Screening crystals that contain platinum by mean nearest-neighbour distance

The task: among 13 crystals that contain platinum, find one with a mean nearest-neighbour distance of 2.741 Å, within 0.010 Å. Each candidate is calculated in turn with MACE-MPA-0 in MACE 0.3.16. Known beforehand is the mean atomic mass of each candidate:

| candidate | mean atomic mass (u) |
|---|---|
| ZrTaZnPt (P4mm) | 133.16 |
| MnFePd9Pt (P3m1) | 105.30 |
| Fe4CoNi4Pt (Pm) | 71.22 |
| MnFePt2 (Pmmm) | 125.24 |
| Fe4NiPtIr2 (C2/m) | 107.70 |
| Co4PdPt2Rh (P2/m) | 104.40 |
| MnFe3Ni5Pt3 (Pmmm) | 91.76 |
| NiPt6Si (P4/mmm) | 157.16 |
| Al6CoPt (P-6m2) | 51.99 |
| Pt3Te2Se4 (C2/m) | 128.48 |
| V6PtSi (Pm-3) | 66.10 |
| FeNi6Pt (Pmm2) | 75.39 |
| Al2CoPtMo12 (Fm-3) | 91.21 |

For crystals that contain platinum, earlier results help. When the mean atomic mass is higher, the mean nearest-neighbour distance is mostly larger as well. The choice follows this trend.

Candidate one is Pt3Te2Se4. Its calculated mean nearest-neighbour distance is 2.571 Å. Too low. We move to a higher mean atomic mass and pick NiPt6Si (157.16 u). The result is 2.736 Å. Close enough. This is the crystal with a result near 2.741 Å, and no more candidates are needed.